Target: a minimum direct gap of 3.109 eV, within 0.200 eV. Candidates: 8 crystals with the rock-salt structure. Each is calculated in turn with HSE06 in PySCF. Structures were relaxed with PBE before these calculations. The mean atomic mass of each candidate is already known:

| candidate | mean atomic mass (u) |
|---|---|
| RbCl | 60.46 |
| TlI | 165.64 |
| PbSe | 143.09 |
| TlBr | 142.14 |
| LiF | 12.97 |
| SrSe | 83.30 |
| PbS | 119.63 |
| RbBr | 82.69 |

For crystals with the rock-salt structure, earlier results indicate that the minimum direct gap is mostly smaller where the mean atomic mass is higher. The search uses this to decide which candidate to try.

The search starts with PbS. The result is 0.880 eV.

That is too low. So the next candidate has a lower mean atomic mass: RbBr, with 82.69 u. It gives 5.332 eV.

A straight line through the last two points meets the target near a mean atomic mass of 101.14 u. Among those left, SrSe is nearest with 83.30 u. Its result is 3.626 eV.

No match found. Going by the results so far and the search rule, the wanted crystal should have a mean atomic mass from 83.30 u to 119.63 u. No untried candidate has a mean atomic mass in this range. The closest result was 3.626 eV, for SrSe.